The biaxial strain in the (001) plane at which SiGe2Sn3 (Imm2) attains a specified mean nearest-neighbour distance

This brief records a search for the biaxial strain in the (001) plane that brings the mean nearest-neighbour distance of SiGe2Sn3 (Imm2) to 2.576 Å, to within 0.002 Å, using PBEsol as implemented in VASP. Results can be obtained at -2, -1, 0, +1 and +2 %. Intermediate or additional settings are not available.

A first calculation is made at 0 %, with the result 2.586 Å.

At this stage the result is too high. It is known that stretching a crystal usually moves its atoms apart. The search therefore moves to -1 %, where the value is 2.576 Å.

This lies within the tolerance, and the search ends here.